We search for the share of Al replaced by Ti that brings the volume per atom of AlRu (CsCl type) to 13.571 Å³ ± 0.060 Å³, using r2SCAN in VASP 6.6.1. The accessible settings are limited to 0, 25, 50, 75 and 100 %.

We start at 50 % and obtain 13.829 Å³. The result is above the target. A run at 100 % shows which way to move, giving 14.457 Å³. The last two runs, joined by a straight line, point to about 29 %. At 25 %, the nearest setting available, the result is 13.555 Å³. This is within the tolerance, so the search ends after three runs.